# Matching a target density in ZnSnO2 (P2_1/m) by varying the pressure

The question here is at which pressure the density of ZnSnO2 (P2_1/m) reaches 6.6 g/cm³, within 0.1 g/cm³. We answer it with r2SCAN+D3(BJ) calculations in VASP 6.6.1. The calculations are restricted to the following settings: 0, 5, 10 and 15 GPa.

Starting at 0 GPa, we obtain 6.1 g/cm³. Because pressure raises the density, a result that is too low tells us which side of the range to try next. We therefore choose 10 GPa and obtain 6.9 g/cm³. A straight line through the last two runs reaches the target at about 6.2 GPa. The nearest available setting is 5 GPa, which gives 6.6 g/cm³. This is within the tolerance of the target, so the search ends here.